The task is to determine the biaxial strain in the (10-10) plane that brings the band gap of AlN (wurtzite) to 5.05 eV ± 0.01 eV, by calculations with r2SCAN+D3(BJ) in the unnamed plane-wave code. Results can be obtained at -2.4, -1.6, -0.8 and 0 %, but not at intermediate settings.

A first calculation at 0 % yields 4.96 eV. A value too low at the extreme setting leaves settings on one side only. Of these, -0.8 % comes next. Its result is 5.03 eV. The direction was right and the step too short. At -2.4 %, further on, the value is 5.13 eV. Since the target falls between the values at -2.4 % and -0.8 %, -1.6 % is tried next. It gives 5.08 eV. The target of 5.05 eV falls between the results of the neighbouring settings -1.6 % and -0.8 %. Both results lie outside the tolerance, so no setting is found. Of the two, -0.8 % comes closest, with 5.03 eV. Interpolating linearly gives about -1.12 %.